A search was made among 12 crystals of two elements for a product of resistivity and mean free path of 5.22 ×10⁻¹⁶ Ω m², within 0.50 ×10⁻¹⁶ Ω m², with each candidate calculated in turn using PBEsol in VASP. Values of the volume per atom for each candidate were available from earlier calculations and are listed in the following table.

```
candidate             volume per atom (Å³)
Ca3Li (Cu3Au type)                  36.120
Ta2Mo (Fmmm)                        16.812
In2Pb (antifluorite)                31.760
ZnCu (NiAs type)                    12.417
PtRu (P-6m2)                        14.212
RhRu3 (Cu3Au type)                  13.380
AuPt3 (Cu3Au type)                  15.469
IrRu5 (R32)                         13.434
WMo2 (P4/mmm)                       15.474
RhRu (P4/mmm)                       13.338
Al5Ag (P4/mmm)                      16.215
LuI2 (fluorite)                     32.802
```

Earlier work on crystals of two elements had shown a general tendency for a larger volume per atom to accompany a larger product of resistivity and mean free path, and the search followed this tendency. For WMo2, the first candidate, the calculated product of resistivity and mean free path was 6.66 ×10⁻¹⁶ Ω m². Being too high, the result led to the choice of RhRu3, a crystal with a smaller volume per atom of 13.380 Å³, which yielded 4.38 ×10⁻¹⁶ Ω m². A linear estimate based on the last two results gave a volume per atom of about 14.151 Å³. The candidate PtRu, with 14.212 Å³, was closest and resulted in 5.92 ×10⁻¹⁶ Ω m². As the value exceeded the target, the next candidate was IrRu5, whose volume per atom was smaller at 13.434 Å³. The result was 5.25 ×10⁻¹⁶ Ω m². This crystal satisfied the requirement of 5.22 ×10⁻¹⁶ Ω m², and the search closed after four runs.